To find the biaxial strain in the (111) plane that gives BaF2 (fluorite) a lattice thermal conductivity at 300 K of 8.20 W/(m K) (within 0.09 W/(m K)), I ran a series of PBEsol calculations in GPAW. Only the following settings can be run: -3, -2, -1 and 0 %.

A first run at −1 % comes out at 7.48 W/(m K). That is too low, and from one run alone it is not clear which way to go, so a second run is made at −2 %. It gives 8.22 W/(m K). That falls within the tolerance around the target, which ends the search.